**Finding the share of Au replaced by Cd at which AgAu (WC type) reaches the wanted lattice parameter a**

This report tracks a search for the share of Au replaced by Cd that brings the lattice parameter a of AgAu (WC type) to 2.8693 Å within 0.0006 Å, using PBEsol in VASP. The available settings are limited to 0, 5.56, 8.33 and 12.5 %.

The first run, at 12.5 %, gives 2.8706 Å. Since the first run, at an extreme setting, came out too high, settings on only one side are left. Next: 5.56 %, giving 2.8660 Å. The target is bracketed by 5.56 % and 12.5 %. At 8.33 %, between them, the result is 2.8690 Å. The run at 8.33 % gives 2.8690 Å, which meets the target. The search ends after three runs. An interpolation between the runs gives about 9.11 % for exactly 2.8693 Å.